This search looks for the biaxial strain in the (010) plane at which the mean nearest-neighbour distance of Al3Ga3P4N2 (Cm) comes to 2.093 Å, within 0.002 Å. Each run uses LDA in VASP. Only the values -1.6, -0.8, 0, +0.8 and +1.6 % can be sampled in the calculations.

At -1.6 %, the first run gives 2.079 Å. The last value was too low. It is known that stretching a crystal usually moves its atoms apart. This points to 0 % as the next setting. The run gave 2.093 Å. This is within the tolerance of the target. The search ends here.